Tuning the biaxial strain in the (0001) plane to reach a chosen mean nearest-neighbour distance for WSi3C4 (P3m1)

For WSi3C4 (P3m1), the question was which biaxial strain in the (0001) plane would bring the mean nearest-neighbour distance to 1.9349 Å, within 0.0003 Å. Runs with PBE in VASP were made to settle it. Only 0, +0.75, +1.5 and +2.25 % were open to calculation, so the answer had to be chosen from among these values.

At +1.5 %, the first calculation gave 1.9341 Å.

At this stage the value was too low. It is known that stretching a crystal usually moves its atoms apart. The search therefore continued with +2.25 %, and the result was 1.9349 Å. The result was close enough to 1.9349 Å, within the tolerance, and the search stopped here.